Calculations with PBEsol, performed with VASP 6.6.1, are used to establish at which biaxial strain in the (0001) plane the density of VGe2Sb (R3m) comes to 6.964 g/cm³ within 0.010 g/cm³. The settings open to calculation are restricted to -1.6, -0.8, 0, +0.8 and +1.6 %.

A value of 6.898 g/cm³ results from the first run, at 0 %.

Because the current result is too low and stretching a crystal usually lowers its density, the search proceeds to -1.6 %. The value found there is 7.026 g/cm³.

If the last two runs are joined by a straight line, the target is reached at about -0.83 %. The nearest setting that can be used is -0.8 %, where the value is 6.964 g/cm³.

The deviation from the target of 6.964 g/cm³ is within the tolerance, so the search stops here, after three runs in all.